The question is at which biaxial strain in the (001) plane the volume per atom of CoPt3Si4 (Pm) comes to 14.523 Å³ to within 0.010 Å³. It is answered by calculations with PET-OMat-S in UPET 0.3.1. No setting other than 0, +0.5, +1 and +1.5 % can be used in the runs.

An initial run at 0 % returns 14.380 Å³. At this stage the result is too low, and stretching a crystal usually gives it more volume. Setting +1 % is therefore run next. It gives 14.526 Å³.

This meets the target of 14.523 Å³ within the tolerance, and the search stops here. Interpolation between runs: exactly 14.523 Å³ at about +0.979 %.